We want to find the thickness of a film with (101) faces at which the mean nearest-neighbour distance of Ta2Be (I4/mcm) comes to 2.444 Å, to within 0.002 Å, using PBEsol calculations in VASP. The available settings are 3.8, 5.6, 7.5 and 9.4 Å, and any answer must come from this list.

The first run, at 9.4 Å, gives 2.453 Å. The first run already used the setting at the end of the range, and its value came out too high. Only settings on one side remain, so the next run used 5.6 Å, which gave 2.435 Å. Since the results at 5.6 Å and 9.4 Å bracket the target, we chose 7.5 Å, which lies between them, and obtained 2.444 Å. This lies close enough to the target value of 2.444 Å, so no further runs are needed.